A screen of point defects in crystals that contain osmium for a chosen defect formation energy

Using VASP 6.6.1 with PBEsol, we calculate the defect formation energy of 9 point defects in crystals that contain osmium one at a time, until one reaches 3.57 eV within 0.10 eV. Below, each candidate is listed with its maximum shift of a host atom from earlier calculations.

```
candidate  crystal structure                                                                                     defect  max. shift of a host atom (Å)
OsSe2                   Pa-3                                                               Os vacancy, cell of 23 atoms                          0.036
LaOs4As12               Im-3                                                               As vacancy, cell of 33 atoms                          0.214
OsO2                  rutile                                                               Os vacancy, cell of 23 atoms                          0.287
K2OsBr6                Fm-3m                                                                K vacancy, cell of 35 atoms                          0.025
OsB2                    Pmmn                                                               Os vacancy, cell of 23 atoms                          0.135
TiOsP                  P-62m                                                               Os vacancy, cell of 26 atoms                          0.189
Cd3Os4Si3               C2/m                          Cd-on-Os antisite (next to 5 Cd, 4 Os and 4 Si), cell of 30 atoms                          0.172
OsSi                      R3  Si-on-Os antisite (13-fold site), +1% biaxial strain in the (111) plane, cell of 32 atoms                          0.218
TiOs               CsCl type                                                               Ti vacancy, cell of 31 atoms                          0.068
```

For point defects in crystals that contain osmium, earlier results mostly pair a larger maximum shift of a host atom with a lower defect formation energy. Candidates are picked with this in mind.

We start with the Os vacancy in OsO2, which gives -1.54 eV.

Too low. Moving to a smaller maximum shift of a host atom, we try the K vacancy in K2OsBr6 (0.025 Å) and get 3.58 eV.

With 3.58 eV, the K vacancy in K2OsBr6 reaches the target of 3.57 eV. This took two runs.